Question: at which biaxial strain in the (001) plane does the minimum direct gap of AlAs (zinc blende) reach 1.664 eV, within 0.020 eV? Calculations with LDA in PySCF 2.15.1 answer it. A relaxation with PBEsol preceded these calculations. The calculations can be done at 0, +0.75, +1.5 and +2.25 % and at no other setting.

A first calculation at 0 % yields 1.883 eV. A value that is too high at an end setting leaves one direction open. The search takes that direction. +0.75 % gives 1.773 eV. The last two runs define a straight line. It hits the target near +1.49 %. The run at +1.5 %, the nearest setting, gives 1.664 eV. The result is close enough to the target 1.664 eV. No further run is needed.